Using PBEsol in VASP, we calculate the c-axis lattice thermal conductivity at 300 K of 10 crystals of space group R-3 one by one until we find a c-axis lattice thermal conductivity at 300 K of 4.81 W/(m K) within 0.40 W/(m K). The Debye temperature of every candidate is already known from previous calculations. The values are collected here:

\begin{tabular}{lr}
\hline
candidate & elastic Debye temperature (K) \\
\hline
CaCdC2O6 & 432.5 \\
MgCdC2O6 & 528.0 \\
CaMgC2O6 & 603.2 \\
MgSnO3 & 553.8 \\
KAlC2O6 & 548.9 \\
MgSiO3 & 922.2 \\
CdTiO3 & 441.2 \\
CdSnO3 & 359.8 \\
SrSnB2O6 & 485.0 \\
MgGeO3 & 697.0 \\
\hline
\end{tabular}

In earlier work on crystals of space group R-3, crystals with a higher Debye temperature mostly had a higher c-axis lattice thermal conductivity at 300 K. We rely on this trend, within crystals of space group R-3, to pick the next candidate.

1. Starting with MgSiO3, we find a c-axis lattice thermal conductivity at 300 K of 19.04 W/(m K).
2. That is too high, so the next candidate has a lower Debye temperature: MgCdC2O6, with 528.0 K. It gives 5.09 W/(m K).

This is within the tolerance: MgCdC2O6, with 5.09 W/(m K), is the crystal we were looking for.